Using PBEsol+U in Quantum ESPRESSO, we calculate the density of candidates from a set of 12 crystals that contain oxygen, one at a time, until one lies within 0.2 g/cm³ of 2.4 g/cm³. Before starting, here is the mean atomic mass of every candidate, taken as known.

| candidate | structure | mean atomic mass (u) |
|---|---|---|
| SiO2 | Fd-3m | 20 |
| ScIn2Cu3O6 | P-3m1 | 47 |
| K2PdO2 | Immm | 43 |
| CO2 | Fd-3m | 15 |
| ZnCdO2 | Cmmm | 52 |
| LaTi2TaO8 | I-4m2 | 45 |
| Sr2YFeO6 | Fm-3m | 42 |
| SiO2 | P4_12_12 | 20 |
| SrYTaZnO6 | F-43m | 52 |
| Sr2HfTiO6 | Fm-3m | 50 |
| ZrTiO4 | Cmmm | 34 |
| HfTiO4 | I-4m2 | 48 |

Among crystals that contain oxygen, a higher mean atomic mass mostly goes with a higher density, according to earlier results. That helps us decide which candidate to try.

The first candidate is K2PdO2, and its density comes out as 4.3 g/cm³.

Since the result is too high, the next candidate should have a lower mean atomic mass. We take ZrTiO4 (34 u) and get 4.8 g/cm³.

The result for ZrTiO4 breaks the rule of thumb, a reminder that the mean atomic mass is not the only factor. The search continues. We are above the target. The next crystal, CO2, has a lower mean atomic mass (15 u) and gives 2.3 g/cm³.

That matches the target within the tolerance, and the search ends with this crystal.